# How the biaxial strain in the (100) plane controls the band gap of ScGaIn2N4 (I-4)

Using PBE in SIESTA 5.4.2, we look for the biaxial strain in the (100) plane that brings the band gap of ScGaIn2N4 (I-4) to 1.628 eV, within 0.009 eV. The crystal structures were relaxed beforehand with PBEsol, and these calculations start from those structures. What we have to work with is a fixed set of settings, namely 0, +0.8, +1.6 and +2.4 %.

First we try 0 %. That gives 1.750 eV. The first run lay at the limit of the available settings, and its value is too high. Of the settings left, +0.8 % is taken next. The result is 1.697 eV. The linear estimate from the last two runs is about +1.84 %. We take +1.6 %, as close as we can get, which gives 1.629 eV. That result is within the tolerance, and the search ends.